A worked example: setting the mean nearest-neighbour distance of PdSe (P4_2/m) through the biaxial strain in the (001) plane

Here the aim is to adjust the biaxial strain in the (001) plane until the mean nearest-neighbour distance of PdSe (P4_2/m) comes within 0.002 Å of 2.469 Å. Each run is a calculation with PBE in VASP. In the present case, a calculation can be run at -3, -1.5, 0, +1.5 and +3 % only.

At +1.5 %, the calculated value is 2.477 Å. The current value is too high. From physics we expect the following: stretching a crystal usually moves its atoms apart. Following this, we continue with 0 % and obtain 2.469 Å. The result meets the target of 2.469 Å within the tolerance, and no further runs are needed.